Controlling the minimum direct gap of KMgF3 (cubic perovskite) with the biaxial strain in the (001) plane: a worked exercise

The task is to find the biaxial strain in the (001) plane that brings the minimum direct gap of KMgF3 (cubic perovskite) to 7.53 eV, within 0.02 eV. Each run is a calculation with PBEsol in VASP 6.6.1. Runs are possible only at the settings -1.6, -0.8, 0, +0.8 and +1.6 %.

A first calculation at 0 % yields 7.45 eV. The result is below the target. To learn which way the value moves, we run at −1.6 %. This gives 7.62 eV.

From the last two points, a straight line predicts the target at roughly −0.75 %. We choose −0.8 %, which is closest. The result is 7.54 eV. The value matches the target within the tolerance. The search is complete after three runs.